The aim here is to find the biaxial strain in the (001) plane that gives ScInN2 (C2/m) a density of 6.33 g/cm³ within 0.02 g/cm³. All calculations were done with r2SCAN in VASP 6.6.1. Only 0, +1.5, +3 and +4.5 % can be used as settings.

Starting at 0 %, I obtain 6.44 g/cm³. The value so far is too high. Since stretching a crystal usually lowers its density, I moved to +1.5 %, which gave 6.33 g/cm³. This is within the tolerance of the target, so I stopped the search here.